Setting the mean nearest-neighbour distance of Li2O (antifluorite) by varying the pressure

This part of the report searches for the pressure that gives Li2O (antifluorite) a mean nearest-neighbour distance of 1.965 Å, within 0.002 Å, based on calculations with rigid-ion Morse in LAMMPS. Only the settings 0, 4, 8 and 12 GPa were available for the runs.

I started with a run at 0 GPa, which gives 2.002 Å.

It is known that pressure usually brings the atoms closer together. As the current value was too high, this pointed towards 4 GPa, and that run returned 1.983 Å.

The last two runs give a straight line that meets the target at roughly 7.8 GPa, and the run at the closest available setting, 8 GPa, gives 1.966 Å.

This value is sufficiently close to the target, and so no further runs were needed.